Our aim is a volume per atom of 8.78 Å³ for Li3AgH8N4 (I-4), within 0.04 Å³. The setting to vary is the biaxial strain in the (001) plane, and each run is an AM05 calculation in SIESTA 5.4.2. Runs can be done at -3, -1.5, 0, +1.5 and +3 %, but not at any setting in between or beyond.

The first run, at -1.5 %, gives 8.40 Å³. The value we have is too low, and we know that stretching a crystal usually gives it more volume. That points us to 0 %. This run gives 8.58 Å³. Drawing a straight line through the last two points puts the target near +1.7 %, so we run at +1.5 %, the closest setting available, and get 8.77 Å³. That falls close enough to 8.78 Å³, and the search is done.